Finding the pressure at which ZrNbCN (P4/mmm) reaches a target mean nearest-neighbour distance

The question addressed here is which pressure brings the mean nearest-neighbour distance of ZrNbCN (P4/mmm) to 2.2173 Å, to within 0.0020 Å, and it is answered by a series of PBEsol calculations with VASP. Runs are available at 0, 4, 8, 12 and 16 GPa and at no other setting.

The search opens with a run at 0 GPa, which gives 2.2438 Å. As the current result is too high and pressure usually brings the atoms closer together, the search continues on the side this indicates, with 8 GPa. That run gives 2.2253 Å. A linear estimate based on the two latest runs puts the target near 11.5 GPa. Running at 12 GPa, the nearest available setting, we obtain 2.2167 Å. The target of 2.2173 Å is thus met within the tolerance, which concludes the search.